Screening crystals that contain lead by band gap

Which of the 10 crystals that contain lead reaches a band gap of 0.465 eV, within 0.090 eV, follows from calculations with PBE in GPAW, run for one candidate at a time. A separate method, PBEsol, supplies the relaxed crystal structures used here.

For every candidate, the mean atomic mass is already known and appears in the table.

```
candidate             structure  mean atomic mass (u)
Sn4Pb6Te6Se3S                C2                137.63
Pb6Te5Se                   P2/m                163.35
Si5Ge6Pb                     C2                 65.28
PbTe2O6                  P2_1/c                 62.04
Ba2ZrPbO6                 Fm-3m                 66.91
NaTlPb2I6                P4/mmm                140.32
BaTi2PbO6                  Imm2                 53.63
ScNbPb2O6                P4/mmm                 64.83
RuPbO3         cubic perovskite                 71.25
CsAgPb2Br6               P4/mmm                113.46
```

The search relies on a trend from earlier results for crystals that contain lead: where the mean atomic mass is higher, the band gap is mostly smaller. A calculation for ScNbPb2O6, the first candidate, gives a band gap of 1.393 eV. Since the value lies above the target, the search picks CsAgPb2Br6, whose mean atomic mass of 113.46 u is higher. It gives 0.862 eV. A straight line through the last two results puts the target at a mean atomic mass of about 149.82 u. Among the remaining candidates, NaTlPb2I6 comes nearest (140.32 u) and gives 1.367 eV. NaTlPb2I6 moves the result away from the target, which shows that the mean atomic mass alone does not decide the outcome. Since the value lies above the target, the search picks Pb6Te5Se, whose mean atomic mass of 163.35 u is higher. It gives 0.455 eV. The crystal therefore fits the target, which ends the search.